Target: a lattice parameter a of 4.199 Å for Ba2TaBiO6 (P4/mmm), within 0.007 Å. Setting: pressure. Method: CHGNet 0.3.0 in the chgnet package. Calculations are available only at 0, 4, 8 and 16 GPa.

We start at 0 GPa. This gives 4.328 Å.

So far the value is too high. The next setting is 4 GPa, chosen because pressure usually shortens the lattice parameters. It gives 4.286 Å.

A straight line through the last two points meets the target near 12.3 GPa. We take 16 GPa, the nearest setting, which gives 4.197 Å.

This is within the tolerance of the target, so the search stops.